We are looking among 10 crystals of three elements for one with a Debye temperature of 471 K, give or take 10 K. Each candidate is calculated separately with PET-MAD-S 1.6+D3(BJ) in UPET. Here is the mean nearest-neighbour distance of each candidate, as found in earlier calculations.

| candidate | structure | mean nearest-neighbour distance (Å) |
|---|---|---|
| SrTiO3 | cubic perovskite | 2.1077 |
| Ga8P5N3 | I-4m2 | 2.1087 |
| Ga3As2P | P3m1 | 2.3955 |
| ScInO3 | R32 | 2.0911 |
| NbAg3S4 | P-43m | 2.4069 |
| Ga2In3Sb5 | Cm | 2.7103 |
| In4AsP3 | Pm | 2.5532 |
| NaLiSe | P4/nmm | 2.7018 |
| AlGa2As3 | P3m1 | 2.4413 |
| LiAsH6 | R-3 | 1.6493 |

We can use what is known for crystals of three elements. In earlier results, those with a larger mean nearest-neighbour distance mostly had a lower Debye temperature, so that is how we pick. First up is SrTiO3, which gives 693 K. Since that is too high, we choose In4AsP3, with a larger mean nearest-neighbour distance of 2.5532 Å, and obtain 269 K. The linear estimate from the last two results is a mean nearest-neighbour distance of about 2.3410 Å. Of those left, Ga3As2P is nearest at 2.3955 Å: 351 K. From the last two results, a straight line gives a mean nearest-neighbour distance of about 2.1647 Å. Closest among the rest is Ga8P5N3 at 2.1087 Å, which gives 472 K. That is close enough to 471 K. This crystal is the answer, and the search took four runs.